# Selection of a crystal by volume per atom from crystals of space group P3m1

This search looked for a crystal among 10 crystals of space group P3m1 whose volume per atom came to 13.179 Å³ within 0.600 Å³, calculating each candidate in turn with PBEsol in GPAW.

Each candidate was listed with its mean atomic mass, which was known beforehand.

| candidate | mean atomic mass (u) |
|---|---|
| VMnSbAs | 76 |
| ZrSi7Ge4C4 | 39 |
| NiAuSnBi | 146 |
| Ge5Sn2C | 77 |
| Si7Pb5 | 103 |
| ZrSiC2 | 36 |
| Zn5PbTe6 | 108 |
| Al4Ni5Cu3 | 49 |
| Hg2SeS | 128 |
| Si4Ge7Sn | 62 |

Earlier results for crystals of space group P3m1 had shown that those with a higher mean atomic mass mostly had a larger volume per atom. This guided the choice of candidates. Calculation began with Si7Pb5, whose volume per atom came out at 27.241 Å³. Since the value was above the target, the search moved to a lower mean atomic mass with ZrSiC2, at 36 u, which gave 13.135 Å³. The result matched the target of 13.179 Å³ within the tolerance, so this crystal was the one sought.